Crystals of space group Cm: looking for a chosen band gap

This search covers 10 crystals of space group Cm. The goal is a band gap of 2.081 eV within 0.200 eV, and we calculate candidates one at a time using r2SCAN+rVV10 in VASP 6.6.1. The geometries come from an earlier relaxation with PBE.

The mean atomic mass of each candidate is known beforehand and is shown below.

```
candidate	mean atomic mass (u)
Ni5Pd3Si8	52.3
Zn4SeS3	54.6
ScAl4InN6	29.3
Al3GaB2P6	29.8
ZnBe5O6	17.2
AlGaInN3	42.3
Al8GaInSb10	80.9
MgZnO2	30.4
Ga2Pt3Sn2	137.4
Sc2SiGeO7	27.5
```

Among crystals of space group Cm, a higher mean atomic mass has mostly gone with a smaller band gap in earlier results. We use that to guide the choice.

To start, we calculate Sc2SiGeO7 and get 4.952 eV. Being too high, this points towards a higher mean atomic mass. The candidate Al8GaInSb10, with a mean atomic mass of 80.9 u, gives 1.112 eV. Drawing a straight line through the last two points, the target should sit at a mean atomic mass near 67.4 u. The closest remaining candidate is Zn4SeS3 at 54.6 u, which gives 2.170 eV. So this is the one, and no further candidates need checking.